Screening crystals that contain lead for a target band gap

This entry records a search among 10 crystals that contain lead for one with a band gap of 1.0 eV, within 0.1 eV. Candidates are calculated one after another with HSE06@PBE, using GPAW. The crystal structures were relaxed beforehand with r2SCAN.

For each candidate, the mean atomic mass is known in advance:

```json
[
  {"candidate": "BaZr2PbO6", "structure": "Amm2", "mean atomic mass (u)": 62.30},
  {"candidate": "ZrSiPb2O6", "structure": "Amm2", "mean atomic mass (u)": 62.97},
  {"candidate": "KLi3PbO4", "structure": "P-1", "mean atomic mass (u)": 36.79},
  {"candidate": "NbAlPb2O6", "structure": "Amm2", "mean atomic mass (u)": 63.03},
  {"candidate": "HfAl2PbO6", "structure": "I-42m", "mean atomic mass (u)": 53.56},
  {"candidate": "Pb4Te3S", "structure": "C2/m", "mean atomic mass (u)": 155.46},
  {"candidate": "SrZr2PbO6", "structure": "Amm2", "mean atomic mass (u)": 57.33},
  {"candidate": "ZrSn2PbO6", "structure": "Fm-3m", "mean atomic mass (u)": 63.18},
  {"candidate": "LaAgPbTeO6", "structure": "F-43m", "mean atomic mass (u)": 67.76},
  {"candidate": "Ag2PbO2", "structure": "I4_1/amd", "mean atomic mass (u)": 90.99}
]
```

For crystals that contain lead, previous results suggest that the band gap is mostly smaller when the mean atomic mass is higher, and the candidates are chosen with this in mind. ZrSiPb2O6 is tried first and gives 3.3 eV. Since this lies above the target, the next candidate is Ag2PbO2, with a higher mean atomic mass of 90.99 u. It gives 1.9 eV. The value is above the target. The next candidate has a higher mean atomic mass: Pb4Te3S, at 155.46 u, which gives 1.0 eV. With 1.0 eV, Pb4Te3S meets the target of 1.0 eV. This required three runs in all.